The target for AlRh (CsCl type) is a mean nearest-neighbour distance of 2.546 Å, within 0.002 Å. The setting to find is the strain along [111] under uniaxial stress, and PET-OMAD-S calculations in UPET are used for it. Calculations can be done at -1.5, -1, -0.5 and 0 % and at no other setting.

At -1.5 %, the result is 2.533 Å. We are too low at the moment. Since stretching a crystal usually moves its atoms apart, -1 % is the sensible next step. It comes out at 2.546 Å. This meets the target, and we stop.